Finding the right biaxial strain in the (001) plane for a target volume per atom of Sr2HfTiO6 (P4mm)

For Sr2HfTiO6 (P4mm), which biaxial strain in the (001) plane brings the volume per atom to 13.953 Å³, give or take 0.040 Å³? We find out by running MACE-MPA-0+D3(BJ) in MACE. Keep in mind that the runs are limited to 0, +1.5, +3 and +4.5 %.

A first run at 0 % comes out at 13.096 Å³. So far the result is too low. We know that stretching a crystal usually gives it more volume. That points us to +3 %, and this run gives 13.647 Å³. From a linear estimate, the target should lie near +4.7 %. The closest setting available is +4.5 %, giving 13.951 Å³. That meets the target, so we stop after three runs.